### Biaxial strain in the (001) plane as a means of setting the density of Hf2TaNi2Si3 (Cm)

The aim is to find, by calculation with SevenNet-0 in SevenNet, the biaxial strain in the (001) plane for which the density of Hf2TaNi2Si3 (Cm) equals 10.488 g/cm³ within 0.010 g/cm³. Calculations are available at -2.4, -1.6, -0.8 and 0 % and at no other settings.

At -0.8 %, the starting point, the result is 10.449 g/cm³.
So far the result is too low. It is known that stretching a crystal usually lowers its density, and this points the search toward -2.4 %. The value there is 10.579 g/cm³.
Fitting a straight line to the last two runs gives an estimate of about -1.28 % for the target. With -1.6 % as the nearest available setting, the result is 10.520 g/cm³.
Both -1.6 % and -0.8 %, adjacent in the list of settings, give results on opposite sides of the target of 10.488 g/cm³, and neither is close enough. The nearer is -1.6 %, with 10.520 g/cm³. Interpolating linearly between them gives about -1.24 %.